The question was which of 13 crystals of two elements had a maximum zone-centre phonon frequency without LO shift of 168.68 cm⁻¹, within 30.00 cm⁻¹. The maximum zone-centre phonon frequency without LO shift was calculated for one candidate at a time with PET-OMAD-S in UPET. The table below gives the mean atomic mass of every candidate, which was known beforehand.

| candidate | mean atomic mass (u) |
|---|---|
| AlCu (WC type) | 45 |
| MgAg3 (Cu3Au type) | 87 |
| GaAs (Pa-3) | 72 |
| HfSi (Pnma) | 103 |
| Cu2Ir (P-3m1) | 106 |
| Si9Sn (I-4m2) | 37 |
| NbGe2 (Cmcm) | 79 |
| Ta2O5 (Cmmm) | 63 |
| HfTe2 (CdI2 type) | 145 |
| IrSe2 (Pa-3) | 117 |
| NbAs (WC type) | 84 |
| Ge3C5 (P-43m) | 35 |
| PbBi (R-3m) | 208 |

In selecting candidates, I relied on the trend found earlier for crystals of two elements: those with a higher mean atomic mass mostly showed a lower maximum zone-centre phonon frequency without LO shift. First, IrSe2 was calculated, with a result of 236.68 cm⁻¹. As the result lay above the target, HfTe2 was taken next for its higher mean atomic mass of 145 u, and it gave 184.18 cm⁻¹. After two runs, HfTe2 was found to meet the target with 184.18 cm⁻¹.